**Finding the biaxial strain in the (0001) plane that gives HfSiC2 (P6_3mc) a chosen minimum direct gap**

Using PBEsol in Quantum ESPRESSO, we will search for the biaxial strain in the (0001) plane at which the minimum direct gap of HfSiC2 (P6_3mc) comes to 0.793 eV, allowing a deviation of 0.020 eV. Before you choose, check which settings are available. The calculations exist only for -2.25, -1.5, -0.75 and 0 %.

As a first run, we take 0 %. This gives 1.046 eV. Because we started at an extreme setting and the result was too high, there is only one direction left to go. Next comes −0.75 %, which gives 0.913 eV. Using a straight line through the two latest results, the estimate is about −1.43 %. The closest setting we can use is −1.5 %, and it yields 0.783 eV. We are now within the tolerance, which ends the search after three runs.